# Crystals of three elements: picking a crystal by its minimum direct gap

The task is to find, among 11 crystals of three elements, one with a minimum direct gap of 0.7 eV, to within 0.1 eV. Each candidate needs its own WC calculation in FLEUR MaX-R8.1. The structures come from an earlier relaxation with PBEsol, not with the method used here.

You start from the known mean atomic masses of the candidates, listed below.

| candidate | mean atomic mass (u) |
|---|---|
| Al2BP3 (P3m1) | 26 |
| TlBiTe2 (R-3m) | 167 |
| TaAlFe2 (Heusler) | 80 |
| Sr2SO (P4/mmm) | 56 |
| Ca4Sb2O (I4/mmm) | 60 |
| Pb5Se3S2 (C2/m) | 134 |
| ScGaN2 (P3m1) | 36 |
| MgZnSe2 (P-4m2) | 62 |
| Be5CdSe6 (P3m1) | 53 |
| Zn3BeTe4 (P3m1) | 89 |
| ZnCdTe2 (P3m1) | 108 |

Among crystals of three elements, those with a higher mean atomic mass mostly have a smaller minimum direct gap in earlier results, and this guides our choice.

The search begins with Pb5Se3S2. The calculation yields a minimum direct gap of 0.2 eV. The result lies below the target. You move to a lower mean atomic mass and pick ZnCdTe2 (108 u), which yields 0.7 eV. That matches the target of 0.7 eV, and the search ends after two runs.